## Locating the shear strain between [100] and [010] at which ScZrVMn (Pmmm) reached the desired mean nearest-neighbour distance

We sought the shear strain between [100] and [010] at which ScZrVMn (Pmmm) had a mean nearest-neighbour distance of 2.686 Å, within 0.004 Å, and answered the question with PBEsol in VASP 6.6.1. No settings other than 0, +2.25, +4.5 and +6.75 % could be used for the runs.

The first run, at 0 %, gave 2.774 Å. The first run used the extreme setting at one end of the available range, and its value was already too high. Only settings on one side of it could therefore bring the value down, and the next run used +2.25 %, which gave 2.744 Å.

The last two runs, joined by a straight line, pointed to about +6.6 %. The next run was therefore made at +6.75 %, the nearest setting available, and gave 2.685 Å. This result met the target of 2.686 Å within the tolerance, which ended the search after three runs.